A target maximum zone-centre phonon frequency without LO shift: choosing among crystals of space group I-4m2 that contain nitrogen

We look for a maximum zone-centre phonon frequency without LO shift of 391 cm⁻¹, within 10 cm⁻¹, among 10 crystals of space group I-4m2 that contain nitrogen, calculating one candidate at a time with PET-OMAD-S in UPET.

Earlier calculations give the bulk modulus of each candidate:

| candidate | bulk modulus (GPa) |
|---|---|
| In3P2N | 82 |
| Al2InAs2N | 87 |
| AlIn2Sb2N | 64 |
| Al3As2N | 91 |
| TiMoN | 220 |
| Sc2AlGa2N5 | 165 |
| GaIn4As4N | 66 |
| Ga3As2N | 89 |
| In3As2N | 71 |
| AlIn2As2N | 77 |

Among crystals of space group I-4m2 that contain nitrogen, a higher bulk modulus mostly goes with a higher maximum zone-centre phonon frequency without LO shift, according to earlier results. This helps us choose. Candidate one is Sc2AlGa2N5, and its maximum zone-centre phonon frequency without LO shift is 722 cm⁻¹. To come down, we choose AlIn2Sb2N, whose bulk modulus is lower, at 64 GPa. Its result is 378 cm⁻¹. Draw a straight line through the last two results: it reaches the target at a bulk modulus of about 68 GPa. Among those left, GaIn4As4N with 66 GPa is nearest. Its result is 391 cm⁻¹. That matches 391 cm⁻¹ closely enough, and we have found our crystal.